Target: a band gap of 3.250 eV, within 0.200 eV. Candidates: 12 crystals of space group P1. I calculate them one by one with PBEsol, in CP2K. The table gives the known mean atomic mass of every candidate.

| candidate | mean atomic mass (u) |
|---|---|
| Li2H6SeSO10 | 14.55 |
| Ni4Bi3AsP4 | 88.38 |
| TiSiGe2N4O2 | 30.92 |
| GaInSb2 | 107.02 |
| MgZn3In6Cd6 | 98.99 |
| ZrSi2GeN4O2 | 30.80 |
| ScAlGa2In4O12 | 43.13 |
| Si3GeN4O2 | 24.49 |
| Pd5Pt3Se8 | 109.32 |
| Ga7Sb3As2P2 | 76.08 |
| Mg3ZnIn6Cd6 | 93.85 |
| ZrHfTi2O8 | 41.12 |

Earlier results for crystals of space group P1 show that those with a higher mean atomic mass mostly have a smaller band gap. I use this to choose candidates.

The first calculation, for GaInSb2, gives 0.000 eV. Below target. The next choice is ScAlGa2In4O12, with a lower mean atomic mass of 43.13 u, giving 1.490 eV. Too low a result was obtained, and the next candidate, Si3GeN4O2, was picked for its lower mean atomic mass of 24.49 u. Its result is 4.060 eV. A linear estimate gives a mean atomic mass of about 30.36 u. Among the remaining candidates, ZrSi2GeN4O2 is closest with 30.80 u. It gives 3.265 eV. This is the crystal I was looking for.